## Strain along [110] under uniaxial stress and the density of LaAlO3 (cubic perovskite): locating a target value

We want the density of LaAlO3 (cubic perovskite) to be 6.63 g/cm³, within 0.01 g/cm³. The question is which strain along [110] under uniaxial stress gives this. Calculations with PBEsol in GPAW answer it. Calculations are available only at -3, -1.5, 0, +1.5 and +3 %.

At 0 %, the first calculation gives 6.57 g/cm³. The value so far is too low. We know that stretching a crystal usually lowers its density. So the next setting is −3 %, on the side this points to. It gives 6.68 g/cm³.

A straight line through the last two runs reaches the target at about −1.6 %. The nearest setting available is −1.5 %. It gives 6.63 g/cm³. The target of 6.63 g/cm³ is reached within the tolerance. The search ends after three runs.

All runs so far are collected in the following table, in order.

| strain (%) | density (g/cm³) |
|---|---|
| 0 | 6.57 |
| −3 | 6.68 |
| −1.5 | 6.63 |